The task is to find the biaxial strain in the (001) plane at which PbSe (rock salt) has a maximum zone-centre phonon frequency without LO shift of 79 cm⁻¹, within 2 cm⁻¹. The runs use PBEsol in VASP. Only the following settings are available: -2.4, -1.6, -0.8 and 0 %.

To begin, 0 % is tried, giving 49 cm⁻¹. Result of the first run: too low, at an extreme setting. That leaves the settings on one side only. Next: -0.8 %, which gives 60 cm⁻¹. The straight line through the last two points meets the target near -2.18 %. Next, then, is -2.4 %, with 83 cm⁻¹. The target lies between the results at -2.4 % and -0.8 %, so -1.6 %, between the two, comes next and gives 73 cm⁻¹. Final answer: none of the settings works. The results for -2.4 % and -1.6 %, two neighbouring settings, bracket the target of 79 cm⁻¹, but both lie outside the tolerance. The best is -2.4 %, with 83 cm⁻¹. Linear interpolation reaches the target at roughly -2.08 %.